**Adjusting biaxial strain in the (001) plane to obtain a given minimum direct gap for SiC (zinc blende)**

Aim: the biaxial strain in the (001) plane that brings the minimum direct gap of SiC (zinc blende) to 4.46 eV, within 0.01 eV. Method: PBE in VASP. The set of settings I can compute is fixed to 0, +1, +2 and +3 %, and no other setting can be checked.

The first run, at 0 %, gives 4.53 eV.

Because the starting setting was already at the edge of the range and its result was too high, the search can only move in one direction. I take +1 % and obtain 4.49 eV.

From a straight line through the last two results, I expect the target near +1.8 %. At +2 %, the nearest setting I can use, the result is 4.46 eV.

This is close enough to 4.46 eV, so no further run is needed.

Below, the runs described in this protocol are given in the order in which I made them.

| strain (%) | minimum direct gap (eV) |
|---|---|
| 0 | 4.53 |
| 1 | 4.49 |
| 2 | 4.46 |